The strain along [010] under uniaxial stress at which NaNO2 (Imm2) reaches a target effective electron mass

To find where the effective electron mass of NaNO2 (Imm2) equals 2.93 mₑ within 0.01 mₑ, we vary the strain along [010] under uniaxial stress and calculate each setting with PBE+D3 in Quantum ESPRESSO 7.5. We compute this quantity only at -1, 0, +1 and +2 %.

At +2 %, the calculation yields 3.08 mₑ.

Because the first run sits at an extreme setting and its value exceeds the target, every remaining candidate lies on one side. The next run uses 0 % and yields 2.99 mₑ.

From a linear estimate, the target lies at about -1.3 %. The nearest setting we can use is -1 %, and it yields 2.93 mₑ.

With this value inside the tolerance around the target of 2.93 mₑ, the search concludes.